### Which of the crystals that contain sulfur has the wanted minimum direct gap

Which of 12 crystals that contain sulfur has a minimum direct gap of 2.8 eV, within 0.1 eV? I calculated the minimum direct gap for one candidate at a time, using r2SCAN in the unnamed plane-wave code. The formation energy for each candidate, from earlier calculations:

```
candidate	formation energy (eV/atom)
ZnHgSeS (Pmm2)	-0.557
BaSnS3 (P6_3/mmc)	-1.261
BeCd2Se2S (I-4m2)	-0.783
Cd6SeS5 (P-62m)	-0.683
Al2HgS4 (P-42m)	-0.987
ZnS (P6_3mc)	-0.997
GeSO3 (P2_1/m)	-1.117
Cd2PbSe2S (P-3m1)	-0.673
ZnAu2SiS4 (I-42m)	-0.410
Cd2Pb2TeS3 (R3m)	-0.537
Zn4SeS3 (P3m1)	-0.950
MgCu2SiSe3S (Cm)	-0.693
```

In earlier results for crystals that contain sulfur, the minimum direct gap was mostly smaller where the formation energy was higher. I took this as the guide for the search.

For Cd2Pb2TeS3, the first candidate, the result is 1.1 eV.

Too low. I moved to a lower formation energy with Al2HgS4 (−0.987 eV/atom), which gives 2.1 eV.

Below the target. GeSO3 has a lower formation energy, −1.117 eV/atom, and gives 3.9 eV.

The last two results give a linear estimate of about −1.038 eV/atom for the formation energy. Among the remaining candidates, ZnS is nearest at −0.997 eV/atom. It gives 2.7 eV.

So this crystal is the one that was wanted, and no further candidates need to be checked.